This section searches 9 crystals that contain aluminium for a band gap of 4.5 eV, with a tolerance of 0.2 eV. We compute the band gap of one candidate after another with PBE in GPAW. Before these calculations, we relax the crystal structures with PBEsol. For every candidate the mean atomic mass is already known. The table gives it.

```
candidate           mean atomic mass (u)
Al2CuAg2Ir (P-4m2)                  87.6
BaAlGe (I4_1md)                     79.0
Al5InP6 (Pmm2)                      36.3
Zn2Al3InO8 (R-3m)                   32.5
LiAlO2 (R-3m)                       16.5
TiAlBi2O6 (Amm2)                    58.9
AlInSbAs (R3m)                      84.6
Mg3AlGaO6 (R3m)                     24.1
Al6GaInAs2P6 (Cm)                   42.6
```

The choice of the next candidate follows a trend seen in earlier results for crystals that contain aluminium: a higher mean atomic mass mostly comes with a smaller band gap.

For Al6GaInAs2P6, our first candidate, the calculation yields 1.4 eV.

We are below the target and move to LiAlO2, whose mean atomic mass of 16.5 u is lower. This gives 6.5 eV.

A linear estimate from the last two results places the target near a mean atomic mass of 26.7 u. We take Mg3AlGaO6, the closest of those left at 24.1 u, and obtain 3.1 eV.

This search does not reach its target of 4.5 eV. After three runs, the results and the guiding rule confine the mean atomic mass of the wanted crystal to values between 16.5 u and 24.1 u, a range that no untried candidate occupies. The value nearest to it is 3.1 eV, obtained for Mg3AlGaO6.